The question is at which pressure the volume per atom of ZnSiN2 (R3m) reaches 10.279 Å³, within 0.040 Å³. It is answered by calculations with PBE+D3(BJ) in SIESTA 5.4.2. At settings other than 0, 5, 10 and 15 GPa, no runs could be done.

A first run is made at 0 GPa. It gives 10.547 Å³.
It is known that pressure lowers the volume per atom. With the current value too high, the search therefore moves to 5 GPa, where the result is 10.283 Å³.
The result therefore agrees with the target of 10.279 Å³ within the tolerance, and no further run is needed.